## Finding the biaxial strain in the (10-10) plane that sets the mean nearest-neighbour distance of Cd6SeS5 (P3m1)

This search looks for the biaxial strain in the (10-10) plane at which the mean nearest-neighbour distance of Cd6SeS5 (P3m1) comes to 2.5228 Å, within 0.0008 Å. Each run uses PBEsol in GPAW 26.7.0. Only the values -0.8, 0, +0.8 and +1.6 % can be sampled in the calculations.

The first run, at 0 %, gives 2.5294 Å.

The value so far is too high. We know that stretching a crystal usually moves its atoms apart. The next run therefore used -0.8 %. It gave 2.5229 Å. This value is close enough to the target. The search is complete after two runs.